**Setting the volume per atom of MgZnO2 (P3m1) by variation of biaxial strain in the (0001) plane**

For MgZnO2 (P3m1), the biaxial strain in the (0001) plane was sought at which the volume per atom equalled 11.77 Å³ to within 0.01 Å³. The volume per atom was calculated with PBEsol using VASP. Runs were possible only at the following settings: -1.5, -0.75, 0, +0.75 and +1.5 %.

The search began at 0 %, where the result was 11.86 Å³. The current value was too high, and because stretching a crystal usually gives it more volume, the search turned to the side this implied. At -1.5 % the result was 11.69 Å³.

From a linear estimate based on the last two runs, the target was expected at about -0.79 %. The next run, at -0.75 %, gave 11.78 Å³. This met the target of 11.77 Å³ within the tolerance, and no further runs were made.